We have 14 crystals of space group R-3m. We want one with a density of 2.488 g/cm³, give or take 0.300 g/cm³. Each candidate is calculated separately with CHGNet 0.3.0 in the chgnet package.

One thing is known in advance: the mean atomic mass. This table gives it for each candidate.

| candidate | mean atomic mass (u) |
|---|---|
| ZrTiO4 | 34 |
| ZrNb3C4 | 52 |
| FeNi4Ru3 | 74 |
| Zr4WC5 | 61 |
| FePd3 | 94 |
| CoNi3Si8 | 38 |
| LaNi3 | 79 |
| CoPtO2 | 72 |
| InCu3O2 | 56 |
| B | 11 |
| YFe3 | 64 |
| BaCaF4 | 42 |
| Al3In2N5 | 38 |
| Al3Ni | 35 |

Earlier results for crystals of space group R-3m show a trend. Those with a higher mean atomic mass mostly have a higher density. We use this to guide the choice. The first candidate is FePd3. Its density comes out at 10.629 g/cm³. Too high. We move to ZrTiO4, whose mean atomic mass is lower at 34 u. That gives 5.389 g/cm³. Above target. We go to B, with its lower mean atomic mass of 11 u, and get 2.456 g/cm³. That result falls inside the tolerance. The search ends here with this crystal, after three runs.